Minimum direct gap of AlInAs2 (P-4m2) as a function of biaxial strain in the (001) plane, and where it meets the target

The task was to find, by calculation with PBE in GPAW, the biaxial strain in the (001) plane at which AlInAs2 (P-4m2) has a minimum direct gap of 0.501 eV within 0.005 eV. I should say that runs are possible at 0, +1, +2 and +3 % and at nothing in between.

At +3 %, the first calculation gave 0.400 eV. Next comes +2 %, with a result of 0.438 eV. The reason for this choice is that the first run, at an end of the available settings, gave a value that was too low, which leaves only one side open. A linear estimate from the last two runs gives about +0.3 %. The next run was therefore at 0 %, the nearest available setting, with a result of 0.502 eV. This result is close enough to 0.501 eV, so no further runs are needed. The search took three runs in total.